Candidates for a given electron affinity among films with (11-20) faces

It is to be found which of 10 films with (11-20) faces reaches an electron affinity of 3.76 eV to within 0.04 eV. For this, LAK calculations in VASP 6.6.1 are run on one candidate at a time. Prior to these calculations, all structures were relaxed with PBE. The band gap of each candidate, as known from earlier calculations, is listed in the following table.

| candidate | crystal structure | film | band gap (eV) |
|---|---|---|---|
| MgCdTe2(11-20) | R3m | 7.0 Å | 2.311 |
| MgCdSeS(11-20) | R3m | 8.4 Å | 2.830 |
| NaBiTeSe(11-20) | R3m | 8.7 Å | 1.659 |
| Mg4CdSe5(11-20) | R3m | 6.4 Å | 2.884 |
| Na3BrCl2(11-20) | P-6m2 | 8.0 Å | 4.887 |
| Pb2SeS(11-20) | R-3m | 8.6 Å | 1.673 |
| GaInSb2(11-20) | P3m1 | 9.1 Å | 1.177 |
| CaGaGeH(11-20) | P3m1 | 6.2 Å | 0.570 |
| BiSb(11-20) | R3m | 9.0 Å | 0.223 |
| Al5AsP4(11-20) | R3m | 7.9 Å | 1.932 |

Among films with (11-20) faces, a larger band gap has mostly been found together with a smaller electron affinity in earlier results. The choice of the next candidate is guided by this.

A first calculation was made for Al5AsP4(11-20), giving 4.11 eV.

Since the result was too high, MgCdSeS(11-20) was chosen next for its larger band gap of 2.830 eV. A value of 3.74 eV was obtained.

This crystal is therefore taken to be the one sought, and the search is concluded after two runs.